We calculate the minimum direct gap of 13 crystals that contain rubidium one after the other with GLLB-SC in GPAW, until a value lies within 0.200 eV of 2.183 eV. Before the property calculations, each structure was relaxed with PBEsol. The mean atomic mass of each candidate, known beforehand, is listed here.

```
candidate             mean atomic mass (u)
RbInTe2 (I4/mcm)                       114
Rb2AgSb (Cmcm)                         100
Rb2O (antifluorite)                     62
Cs2RbKS6 (Cm)                           58
RbAuO2 (Cmcm)                           79
Rb2HgO2 (I4/mmm)                        81
Rb2Se (antifluorite)                    83
Rb2PdC2 (P-3m1)                         60
Rb4HCl3 (P4/mmm)                        56
RbAlO2 (Fd-3m)                          36
RbF (rock salt)                         52
Rb2TeO3 (C2/m)                          58
RbO (P6_3/mmc)                          51
```

Earlier results show a trend for crystals that contain rubidium. Those whose mean atomic mass is higher mostly have a smaller minimum direct gap, and this guides the selection. For Rb2HgO2, the first candidate, the minimum direct gap comes out at 4.680 eV. Above target, so the search moves to Rb2AgSb, with a higher mean atomic mass (100 u), and obtains 2.769 eV. A linear estimate from the last two results points to a mean atomic mass near 106 u. The closest remaining candidate is RbInTe2, at 114 u, with 2.307 eV. With this result the crystal in question is found, after three runs.